## Thickness of a film with (010) faces as a control on the mean nearest-neighbour distance of SrAgBiSe3 (P2_1/m)

We ask at which thickness of a film with (010) faces the mean nearest-neighbour distance of SrAgBiSe3 (P2_1/m) reaches 2.751 Å, within 0.002 Å, and answer this with PET-MAD-S 1.6 calculations in UPET. No settings other than 4.2, 6.3, 8.4 and 10.4 Å were considered in the runs.

At 6.3 Å, the initial run returns 2.722 Å. As the result is too low and the direction of change is not yet known, a second calculation at 8.4 Å follows, giving 2.729 Å. The value approached the target but did not reach it. Moving on to 10.4 Å, the result is 2.750 Å. The run at 10.4 Å gives 2.750 Å, which meets the target of 2.751 Å. In total, three runs were needed.

The following table summarizes each of the runs described above, in order of execution.

```
thickness (Å)  mean nearest-neighbour distance (Å)
6.3                                          2.722
8.4                                          2.729
10.4                                         2.750
```